# Determination of the biaxial strain in the (001) plane at which Al2GaIn2Sb5 (Cm) attains a prescribed mean nearest-neighbour distance

The biaxial strain in the (001) plane at which the mean nearest-neighbour distance of Al2GaIn2Sb5 (Cm) attains 2.6647 Å, to within 0.0030 Å, is to be determined. For this purpose, calculations are carried out with PET-MAD-S 1.6 using UPET 0.3.1. The settings open to calculation are restricted to -4.5, -3, -1.5 and 0 %.

A first calculation is made at 0 %, giving 2.6979 Å. Because the current result is too high and stretching a crystal usually moves its atoms apart, the search proceeds to -1.5 %. The value found there is 2.6820 Å. A straight line drawn through the last two points meets the target at about -3.1 %. The next run is carried out at the nearest available setting, -3 %, with the result 2.6651 Å. The deviation from the target of 2.6647 Å is within the tolerance, so the search stops here, after three runs in all.

A summary of every run described so far is provided below, with the runs listed in the order in which they were made.

```
strain (%),mean nearest-neighbour distance (Å)
0,2.6979
-1.5,2.6820
-3,2.6651
```